To find a crystal among 8 crystals of space group Imm2 with a longitudinal speed of sound of 4.2 km/s, within 0.2 km/s, the candidates were calculated one by one with SevenNet-0+D3(BJ), using SevenNet 0.13.0.

For each candidate, the mean nearest-neighbour distance from earlier calculations is collected in the table below.

```
candidate	mean nearest-neighbour distance (Å)
Ti2SiGeO8	1.844
SrHf2PbO6	2.174
Al2InAs3	2.478
Zn5SeS4	2.342
Zr2SiSnO8	1.923
Ti2SiSnO8	1.868
Hf2SiSnO8	1.916
Cd2HgSeS2	2.569
```

Among crystals of space group Imm2, earlier results had shown that a larger mean nearest-neighbour distance was mostly accompanied by a lower longitudinal speed of sound. I used this to choose the next candidate.

For the first candidate, Ti2SiGeO8, the calculation gave a longitudinal speed of sound of 9.1 km/s. The value exceeded the target, and Al2InAs3, whose mean nearest-neighbour distance of 2.478 Å was larger, was calculated next. It gave 4.6 km/s. The last two results, joined by a straight line, pointed to a mean nearest-neighbour distance of about 2.534 Å. The nearest remaining candidate, Cd2HgSeS2 with 2.569 Å, gave 3.4 km/s. The search ended without a match. Based on the results and the rule that guided the search, the wanted crystal should have had a mean nearest-neighbour distance between 2.478 Å and 2.569 Å, but none of the untried candidates fell in that range. The closest result was that of Al2InAs3, at 4.6 km/s.